# Search among crystals that contain sulfur for a crystal with a prescribed longitudinal speed of sound

We sought which of 10 crystals that contain sulfur has a longitudinal speed of sound of 5.1 km/s, within 0.1 km/s, calculating the longitudinal speed of sound one candidate at a time with PET-OMat-S in UPET.

Each candidate's mean atomic mass, known in advance, is listed below.

```json
[
  {"candidate": "ZnCdHg4S6 (Cm)", "mean atomic mass (u)": 97.71},
  {"candidate": "ZnBeS2 (P6_3mc)", "mean atomic mass (u)": 34.63},
  {"candidate": "Mg8Te3Se4S (P3m1)", "mean atomic mass (u)": 57.82},
  {"candidate": "SnPb2Se2S (Immm)", "mean atomic mass (u)": 120.52},
  {"candidate": "Ge3TeSeS (P3m1)", "mean atomic mass (u)": 76.09},
  {"candidate": "SeS3 (Im-3m)", "mean atomic mass (u)": 43.79},
  {"candidate": "Mg2Cd4Se3S3 (P3m1)", "mean atomic mass (u)": 69.28},
  {"candidate": "KLaSn2S6 (P4/mmm)", "mean atomic mass (u)": 60.78},
  {"candidate": "In2CuAgSe2S2 (P-4)", "mean atomic mass (u)": 77.89},
  {"candidate": "TaS4 (P4/mcc)", "mean atomic mass (u)": 61.84}
]
```

Earlier results for crystals that contain sulfur show that those with a higher mean atomic mass mostly have a lower longitudinal speed of sound. This guides the choice among the candidates.

Calculated first, Mg8Te3Se4S has a longitudinal speed of sound of 4.2 km/s. With the result below the target, we turned to ZnBeS2, whose mean atomic mass of 34.63 u is lower, and found 6.4 km/s. A linear estimate from the last two results places the target near a mean atomic mass of 48.33 u. The closest remaining candidate is SeS3, with 43.79 u. It gives 5.1 km/s. This matches the target of 5.1 km/s within the tolerance, so this crystal is the one in question.